### Pressure as a route to a target mean nearest-neighbour distance in MgZnSe2 (R3m)

At which pressure does the mean nearest-neighbour distance of MgZnSe2 (R3m) reach 2.4001 Å, within 0.0030 Å? Calculations with PBEsol+D3(BJ) in GPAW 26.7.0 answer this. Runs could be performed at 0, 1.5, 3, 4.5 and 6 GPa and at no other settings.

To begin with, a run at 0 GPa gives 2.4475 Å.

Here the value was too high, and pressure usually brings the atoms closer together. The next setting chosen on that basis was 1.5 GPa, giving 2.4296 Å.

Drawing a straight line through the last two results puts the target near 4.0 GPa, so the next run is at 4.5 GPa, the closest setting available. It gives 2.3983 Å.

Since this is within the tolerance of the target value, the search was complete after three runs.